Locating a desired band gap among crystals that contain selenium

Which of 13 crystals that contain selenium has a band gap of 1.178 eV, within 0.040 eV? Candidates were calculated one after another with WC in Elk 10.4.9. Prior to these calculations, all structures were relaxed with PBE. For every candidate, the mean atomic mass is available beforehand, as listed below.

| candidate | structure | mean atomic mass (u) |
|---|---|---|
| Zn2Cd2SeS3 | Pm | 66.3 |
| Pb2SeS | P4/mmm | 131.4 |
| ScInCdSe4 | P222 | 84.0 |
| Zn2SeS | P6_3mc | 60.4 |
| Pb2SeS | R-3m | 131.4 |
| ZnCdSe2 | P3m1 | 83.9 |
| Cd2SeS | P3m1 | 84.0 |
| ZnCdSeS | P3m1 | 72.2 |
| Hg2TeSe | R3m | 151.9 |
| ZnCdHgSe3 | P3m1 | 102.5 |
| InSe | Pnnm | 96.9 |
| HfSe2 | fluorite | 112.1 |
| Zn2Hg2SeS3 | Pm | 88.4 |

Among crystals that contain selenium, a higher mean atomic mass has mostly gone with a smaller band gap in earlier results. The search was guided by this relation. The first candidate, Cd2SeS, gives a band gap of 0.523 eV. Being too low, the value calls for a lower mean atomic mass. For Zn2SeS, with 60.4 u, the result is 1.196 eV. No other candidates were needed, because this crystal meets the target of 1.178 eV within the tolerance.